Search for a target ionisation energy among films with (001) faces

Which of 11 films with (001) faces has an ionisation energy of 3.37 eV, to within 0.10 eV? The ionisation energy is obtained candidate by candidate from PBE+rVV10L calculations in VASP 6.6.1. A relaxation with PBE preceded these calculations and supplied the crystal structures.

The table below lists the band gap of each candidate, taken from earlier calculations.

| candidate | crystal structure | film | band gap (eV) |
|---|---|---|---|
| CaMgZnO3(001) | – | 9 Å, Ca at the surface | 1.2 |
| HfSnO4(001) | P2/c | 5.3 Å | 2.0 |
| LuTaO4(001) | P2/c | 7.9 Å | 3.1 |
| TiO2(001) | Pnma | 9.1 Å | 2.4 |
| TlBr(001) | rock salt | 10.2 Å | 2.5 |
| MgZnCdO3(001) | – | 9 Å, Cd at the surface | 0.2 |
| MgTiN2(001) | Pnma | 10.7 Å | 1.2 |
| LuN(001) | rock salt | 11.8 Å | 0.2 |
| Mg2ZnO3(001) | – | 9 Å, Mg at the surface | 1.2 |
| ZrSiO4(001) | I4_1/a | 5.3 Å | 4.0 |
| Ge(001) | P4_32_12 | 8.9 Å, H-capped | 1.3 |

Among films with (001) faces, a larger band gap has in earlier results mostly gone together with a higher ionisation energy, and the selection follows this relation.

Ge(001) is taken first and gives 5.14 eV. This is too high, so a crystal with a smaller band gap is taken next: LuN(001), whose band gap is 0.2 eV. It gives 3.42 eV. The result matches the target of 3.37 eV within the tolerance, so this is the crystal that was looked for.